**Adjustment of pressure to reach a chosen volume per atom for MgO (rock salt)**

The question addressed here is at which pressure the volume per atom of MgO (rock salt) equals 9.536 Å³ to within 0.020 Å³. Calculations with PBE in Quantum ESPRESSO 7.5 are used to answer it. The available runs are restricted to the settings 0, 1.5, 3 and 6 GPa.

A first calculation at 0 GPa gives 9.635 Å³. The last value was too high. Because pressure lowers the volume per atom, the search continued at 1.5 GPa, where the value is 9.540 Å³. With this result the target of 9.536 Å³ is met within the tolerance, and the search ends.